We search 11 crystals of space group Amm2 for a maximum zone-centre phonon frequency without LO shift of 270.9 cm⁻¹, allowing 20.0 cm⁻¹. One candidate at a time is calculated with PBEsol in the unnamed plane-wave code.

Table: bulk modulus for each candidate, taken from earlier calculations.

```
candidate	bulk modulus (GPa)
VWSi2Ge2	189
Al4SbAs3	66
La2SiGe	70
Ti3W3Si4	211
Al4As3P	76
WMoSi2Ge2	205
TiTa2N3	324
Al4SiSnO10	197
VW2CN2	382
AlIn3BiAs3	51
MgZnCd2Te4	42
```

Earlier results hold a useful trend for crystals of space group Amm2. Their maximum zone-centre phonon frequencies without LO shift mostly rise with their bulk moduli, so a higher bulk modulus points to a higher maximum zone-centre phonon frequency without LO shift, and this guides the choice.

The first candidate is AlIn3BiAs3, with a maximum zone-centre phonon frequency without LO shift of 292.4 cm⁻¹. Too high, so we move to a lower bulk modulus. For MgZnCd2Te4, with 42 GPa, the result is 256.6 cm⁻¹. This is the crystal sought. It was found after two runs.